### The share of Sn replaced by Si at which SnO2 (rutile) reaches a set effective electron mass

The target is an effective electron mass of 0.203 mₑ for SnO2 (rutile), with a tolerance of 0.010 mₑ. The setting varied is the share of Sn replaced by Si. Each run uses SCAN in VASP. Calculations are available only at 0, 25, 50, 75 and 100 %.

At 100 %, the first run gives 0.442 mₑ. A value that is too high came from the first run. That run used a setting at the end of the range. The remaining candidates all lie on one side. 50 % comes next. The result is 0.298 mₑ. The straight line through the last two points gives 17 %. The nearest possible setting is 25 %. There the value is 0.247 mₑ. The last two runs define a straight line. It meets the target at about 3 %. The next run is at 0 %, the nearest available setting, and gives 0.210 mₑ. This value is close enough to the target. The search is complete.